**Which of the crystals of space group P-6 has the density we need**

Here is the search for a density of 6.291 g/cm³, within 0.300 g/cm³, among 12 crystals of space group P-6. The density was calculated for one candidate at a time, with r2SCAN in VASP 6.6.1. The table below lists each candidate together with its mean atomic mass, known beforehand.

```
candidate     mean atomic mass (u)
HfMoN2                        75.6
Ca3Ag3AsP2                    64.5
GaPt6SiGe                    149.0
ZrTa2Nb2MoN6                  68.2
BaSrH3NO6                     28.2
Ti3Co3Si2Ge                   49.9
WMoN2                         77.0
Na3Sc3Ga2N6                   30.5
ZrPd12Si3Ge2                  88.8
Ca3Ag3SbP2                    69.7
Zr3Ge3N8                      43.1
Ca3Ag3BiP2                    79.4
```

Within crystals of space group P-6, earlier results point to a higher density for those with a higher mean atomic mass in most cases, so I used that as a guide.

The first candidate was Zr3Ge3N8, with a density of 4.827 g/cm³.

The value falls short, which calls for a higher mean atomic mass. Ti3Co3Si2Ge, with 49.9 u, gave 6.396 g/cm³.

This crystal fits the target, so no further candidates needed checking.